Selecting from crystals that contain lead by their minimum direct gap

The aim is to find, among 12 crystals that contain lead, a crystal whose minimum direct gap is 0.77 eV within 0.10 eV. We calculate one candidate after another, using r2SCAN in GPAW. All structures used here had first been relaxed with PBEsol. The mean atomic mass needs no new calculation. The values for all candidates are these:

<table>
<tr><th>candidate</th><th>mean atomic mass (u)</th></tr>
<tr><td>Zn2Pb2SeS3 (P3m1)</td><td>90</td></tr>
<tr><td>Pb2TeSe (P4/mmm)</td><td>155</td></tr>
<tr><td>PbBr2 (rutile)</td><td>122</td></tr>
<tr><td>Li8PbO6 (R-3)</td><td>24</td></tr>
<tr><td>CdPbSe2O6 (Pm)</td><td>57</td></tr>
<tr><td>PbTiO3 (cubic perovskite)</td><td>61</td></tr>
<tr><td>CdPbTe2 (Pmn2_1)</td><td>144</td></tr>
<tr><td>PbSe (rock salt)</td><td>143</td></tr>
<tr><td>Cd3PbSeS3 (P3m1)</td><td>90</td></tr>
<tr><td>Cu2PbO2 (C2/c)</td><td>73</td></tr>
<tr><td>CdPbTeSe (P3m1)</td><td>132</td></tr>
<tr><td>BaTi2PbO6 (Imm2)</td><td>54</td></tr>
</table>

Among crystals that contain lead, a higher mean atomic mass has mostly gone together with a smaller minimum direct gap in earlier results. This helps us decide which candidate to try.

For the first candidate, BaTi2PbO6, the calculation gives 2.73 eV.

To bring the result down, we choose CdPbTeSe, whose mean atomic mass is higher at 132 u. The calculation gives 1.39 eV.

The result is above the target, so we pick a crystal with a higher mean atomic mass. Pb2TeSe, at 155 u, gives 0.23 eV.

The straight line through the last two results meets the target at a mean atomic mass of about 144 u, so CdPbTe2, with 144 u, comes next. It gives 0.77 eV.

With this result inside the tolerance, the search has found its crystal after four runs.